Calculations with LDA in VASP were used to locate the share of N replaced by C at which the volume per atom of HfN (rock salt) came to 11.5 Å³, within 0.1 Å³. Only the settings 0, 25, 50, 75 and 100 % were available for the calculations.

At 100 %, the initial run resulted in 12.0 Å³.

With the first result too high at an end of the available range, all remaining candidates lay on a single side. 75 % was tried next and gave 11.8 Å³.

The last step went in the right direction but not far enough, so the next run was made further on, at 50 %. It gave 11.6 Å³.

The target of 11.5 Å³ was thus met within the tolerance, and no further runs were made.